# Selection from crystals that contain oxygen by mean nearest-neighbour distance

The aim is to find, among 10 crystals that contain oxygen, one with a mean nearest-neighbour distance of 2.1194 Å, within 0.0200 Å. Candidates are calculated one by one with MACE-MPA-0 in MACE. The mean atomic mass of each candidate is already known and is listed below.

| candidate | mean atomic mass (u) |
|---|---|
| MoSnO4 (Cmmm) | 46.44 |
| HfNbGe2O8 (I-4) | 45.39 |
| Sr2GePbO6 (P4/mmm) | 55.11 |
| Ba3ZrHf2O9 (P-3m1) | 66.95 |
| HfTiV2O8 (P1) | 38.02 |
| Ag2O (antifluorite) | 77.25 |
| Na3BiO4 (I-42m) | 42.74 |
| GaInFe2O6 (P-3m1) | 39.22 |
| MgGeO3 (Cmcm) | 28.99 |
| Ba2ZnCuO4 (P4/mmm) | 58.45 |

Trend from earlier results, limited to crystals that contain oxygen: higher mean atomic mass, mostly larger mean nearest-neighbour distance. Candidates are picked accordingly.

First calculated: MoSnO4, at 2.0529 Å. This is too low, so the next candidate has a higher mean atomic mass: Sr2GePbO6, with 55.11 u. It gives 2.1265 Å. This crystal meets the criterion, so no further candidates are checked.